**Search over strain along [11-20] under uniaxial stress for a set transverse strain in Mg3ZnO4 (R-3m)**

For Mg3ZnO4 (R-3m), the question is which strain along [11-20] under uniaxial stress gives a transverse strain of 0.212 %, to within 0.020 %. It is answered with PBE+D3(BJ) calculations in VASP. Calculations are restricted to -1, -0.5, +0.5 and +1 %, with no values in between.

At −0.5 %, the first result is 0.110 %. Because a crystal that is stretched in one direction usually shrinks across it, a value that is too low points towards −1 %. That setting yields 0.220 %. The result is close enough to the target, and no further runs are needed.